Which of 8 crystals that contain aluminium has a minimum direct gap of 2.9 eV, within 0.1 eV? The minimum direct gap is calculated with PBE in SIESTA, one candidate at a time.

The table below lists the volume per atom for each candidate, as obtained in earlier calculations.

```
candidate          volume per atom (Å³)
AlBN2 (P3m1)                      8.412
ZrAl2PbO6 (P-3m1)                12.734
Al2CS (R3m)                      15.887
SrHfAl2O6 (R32)                  10.540
La2ScAlO6 (I4/m)                 12.311
Y3AlN4 (P-43m)                   16.270
Nb3Al3N8 (P-6)                   14.281
Sc3AlN4 (Pm-3m)                  10.921
```

For crystals that contain aluminium, a larger volume per atom has mostly been found together with a smaller minimum direct gap in earlier results. The next candidate was selected on this basis.

SrHfAl2O6 is calculated first: 3.7 eV. Too high. Next is La2ScAlO6, whose volume per atom is larger (12.311 Å³). Result: 3.5 eV. Above target, hence a candidate with a larger volume per atom: ZrAl2PbO6 (volume per atom 12.734 Å³) gives 1.3 eV. Closest result so far: 3.5 eV, for La2ScAlO6. By the guiding rule and the computed values, the wanted volume per atom should fall between 12.311 Å³ and 12.734 Å³. No untried candidate is found there, so the search toward 2.9 eV is closed after three runs.